## Which pressure gives TaNb3Bi4 (Pmm2) the required density

The task is to find the pressure at which the density of TaNb3Bi4 (Pmm2) reaches 12.150 g/cm³, within 0.030 g/cm³. MS2 calculations in VASP provide the answer. The available runs cover 0, 1.5, 3 and 6 GPa and no settings in between.

Starting at 0 GPa, the result is 11.997 g/cm³. The current result is too low, and pressure raises the density. The search therefore tries 3 GPa next and obtains 12.277 g/cm³. A straight line through the last two runs reaches the target at about 1.6 GPa. The nearest available setting is 1.5 GPa, which gives 12.139 g/cm³. The result lies within the tolerance, which ends the search after three runs.